Biaxial strain in its plane required for a target minimum direct gap in Hf2TiSnS8 (single layer)

This search finds the biaxial strain in its plane for which Hf2TiSnS8 (single layer) reaches a minimum direct gap of 0.682 eV, with a tolerance of 0.010 eV. Runs use PBEsol in VASP 6.6.1. Calculations can be set up at 0, +0.8, +1.6 and +3.2 % and at no other settings.

Starting at 0 % gives 0.620 eV. The opening run at the end of the available range fell short of the target. With one side excluded, +1.6 % is tried next. It gives 0.728 eV. A linear estimate from the last two runs puts the target at about +0.92 %. The run at +0.8 %, the closest setting, gives 0.676 eV. This is close enough to 0.682 eV. The search is complete.